# Search over strain along [110] under uniaxial stress for a target uniaxial stress of MgZnO2 (P4/mmm)

This search looks for the strain along [110] under uniaxial stress at which MgZnO2 (P4/mmm) reaches a uniaxial stress of −7.28 GPa, within 0.60 GPa. I ran the calculations with PBE in SIESTA 5.4.2. My runs are restricted to a fixed set of settings, namely -3, -1.5, +1.5 and +3 %.

I started at +1.5 % and obtained 3.13 GPa. At this point the result is too high. I know that more stretching needs more tensile stress, so the next setting to try is −1.5 %. It gave −3.22 GPa. The linear estimate from the two latest runs is −3.4 %. Taking the nearest setting, −3 %, I obtained −7.02 GPa. The result lies within the tolerance of the target, so no further runs are needed.